### Locating the strain along [11-20] under uniaxial stress at which AlN (wurtzite) attains a given band gap

At which strain along [11-20] under uniaxial stress does the band gap of AlN (wurtzite) come to 4.266 eV, within 0.008 eV? This was determined from PBEsol calculations performed in VASP. Runs are available at -2.25, -1.5, -0.75 and 0 % and at no other settings.

The search started at −1.5 %, where the value obtained was 4.218 eV. With the value too low and only one run available, the direction was uncertain, so a second calculation was carried out at −2.25 %. It gave 4.270 eV.

With this value inside the tolerance, the search was concluded. An interpolation between the runs indicates that 4.266 eV itself would be obtained at roughly −2.192 %.